Finding the biaxial strain in the (001) plane that gives SiO2 (rutile) a target density

Target: a density of 4.36 g/cm³ ± 0.01 g/cm³ for SiO2 (rutile). The setting varied is biaxial strain in the (001) plane, and each run is a PBEsol calculation in VASP 6.6.1. The available settings are limited to -2, -1, 0, +1 and +2 %.

At 0 %, the starting point, the result is 4.23 g/cm³.

The value so far is too low. Since stretching a crystal usually lowers its density, the next run used −2 %, which gave 4.35 g/cm³. That lies close enough to 4.36 g/cm³, and the search stops after two runs.